## The mean nearest-neighbour distance of Sc2AlIn2N5 (R3m) as a function of biaxial strain in the (0001) plane

At what biaxial strain in the (0001) plane is the mean nearest-neighbour distance of Sc2AlIn2N5 (R3m) equal to 2.2231 Å, within 0.0020 Å? We settle this with PET-OMat-S calculations in UPET 0.3.1. Only the settings -1.2, 0, +1.2 and +2.4 % can actually be computed here.

A first run at 0 % comes out at 2.2356 Å. The current value is too high. From physics, stretching a crystal usually moves its atoms apart, so the search moves on to -1.2 %. The result is 2.2217 Å. This lands close enough to 2.2231 Å, and we stop.